Which of the 13 films with (11-20) faces reaches an ionisation energy of 4.092 eV, within 0.100 eV, follows from calculations with PBE in SIESTA 5.4.2, run for one candidate at a time. The calculations use crystal structures relaxed beforehand with another method, r2SCAN.

Earlier calculations give the band gap of each candidate, as the following table lists.

| candidate | crystal structure | film | band gap (eV) |
|---|---|---|---|
| Rb2PdC2(11-20) | P-3m1 | 10.7 Å | 1.51 |
| BaCd2P2(11-20) | P-3m1 | 6.7 Å | 0.62 |
| ScAlO3(11-20) | R3c | 7.6 Å | 3.71 |
| NaLuS2(11-20) | R-3m | 5.8 Å | 1.72 |
| InP(11-20) | wurtzite | 4.2 Å | 2.07 |
| Na2PtC2(11-20) | P-3m1 | 4.5 Å | 0.91 |
| KYS2(11-20) | R-3m | 10.1 Å | 1.96 |
| SnPbSe2(11-20) | R-3m | 13.0 Å | 0.76 |
| Si3Sn(11-20) | P3m1 | 6.0 Å, H-capped | 2.06 |
| CsGeCl3(11-20) | R3m | 7.7 Å | 3.19 |
| AlInP2(11-20) | R3m | 9.9 Å | 1.10 |
| Zn2SeS(11-20) | P3m1 | 7.8 Å | 2.78 |
| AlGa2Sb2As(11-20) | P3m1 | 8.5 Å | 0.88 |

For films with (11-20) faces, earlier results link a larger band gap to a higher ionisation energy in most cases. The choice of the next candidate follows this trend. The first result, for Si3Sn(11-20), is 5.064 eV. The result exceeds the target. The search moves to a smaller band gap and takes Rb2PdC2(11-20) (1.51 eV), which gives 1.978 eV. A straight line through the last two results puts the target at a band gap of about 1.89 eV. Among the remaining candidates, KYS2(11-20) comes nearest (1.96 eV) and gives 4.072 eV. With this match, the search concludes after three runs.